This section describes a search among 9 crystals of space group C2/m for a density of 6.9 g/cm³, with a tolerance of 0.4 g/cm³. Calculations are performed with r2SCAN in VASP 6.6.1, one candidate at a time. For all candidates, the mean atomic mass is available in advance, as listed below.

```
candidate  mean atomic mass (u)
Ag3BiTe4                    130
Hf5InN6                      91
Sc2InN3                      41
Hf3As2                      137
TiTa4WC6                     86
Si                           28
ZrVC2                        42
Sc2O3                        28
LaScAu2O4                    80
```

Candidates are selected using a trend found in earlier results for crystals of space group C2/m: those with a higher mean atomic mass mostly have a higher density. As the first candidate, Sc2O3 is calculated, and its density comes out as 3.8 g/cm³. A higher mean atomic mass is sought in the next candidate because the last result lies below the target. This leads to LaScAu2O4, with 80 u, which gives 8.0 g/cm³. The last result exceeds the target. A candidate with a lower mean atomic mass is therefore calculated: ZrVC2 (42 u), which yields 6.3 g/cm³. The search was concluded without a match after three runs. Based on the results obtained and the rule used to guide the search, the sought crystal is expected to have a mean atomic mass between 42 u and 80 u, but none of the untried candidates falls within this range. The closest result was obtained for ZrVC2, with 6.3 g/cm³.